## Selecting from crystals of two elements by formation energy

Among 10 crystals of two elements, we look for one whose formation energy equals −3.252 eV/atom to within 0.060 eV/atom. The formation energy is calculated with MACE-MPA-0+D3(BJ) in MACE, one candidate after another. For each candidate the mean atomic mass is already known, as the following table shows.

| candidate | structure | mean atomic mass (u) |
|---|---|---|
| TiO2 | rutile | 26.62 |
| SnO2 | P6_222 | 50.24 |
| Hf3N4 | I-43d | 84.50 |
| GaAs | zinc blende | 72.32 |
| In2O3 | C2/m | 55.53 |
| BeSe | wurtzite | 43.99 |
| Sb2Te3 | R-3m | 125.26 |
| GaTe | P6_3mc | 98.66 |
| HfSe2 | CdI2 type | 112.14 |
| Ga2O3 | Cmcm | 37.49 |

Among crystals of two elements, a higher mean atomic mass has mostly gone together with a higher formation energy in earlier results. We use this trend to decide which candidate to try next.

The search opens with In2O3, whose calculated formation energy is −1.739 eV/atom. Since the result is too high, TiO2 comes next. Its mean atomic mass of 26.62 u is lower. The calculation gives −3.216 eV/atom. That falls within the tolerance, so the search ends here with this crystal after two runs.